This report tracks a search for the pressure that brings the lattice parameter c of AlGa2In3P6 (Pm) to 11.6411 Å within 0.0100 Å, using PET-OMAD-S+D3(BJ) in UPET 0.3.1. Only the settings 0, 1.5, 3 and 6 GPa are available for runs.

At 3 GPa, the first run gives 11.7606 Å. It is known that pressure usually shortens the lattice parameters. With the value too high, the next setting is 6 GPa, and it gives 11.6415 Å. This is within tolerance of the target, so the search ends.